We seek the pressure at which the band gap of Ba2ZrTiO6 (Fm-3m) comes to 3.983 eV, within 0.009 eV. Each run is a calculation with HSE06 in VASP. The crystal structures had been relaxed beforehand with a different method, PBE. Only the settings 0, 2.5, 5, 7.5 and 10 GPa can be computed.

The first run, at 0 GPa, gives 3.802 eV. With the first run at the edge of the range and its value too low, one side of the range is closed. The next run is at 2.5 GPa. Its value is 3.852 eV. By a linear estimate, the target lies at about 9.1 GPa. The closest setting we can use is 10 GPa, which gives 3.979 eV. This meets the target of 3.983 eV within the tolerance. The search stops after three runs.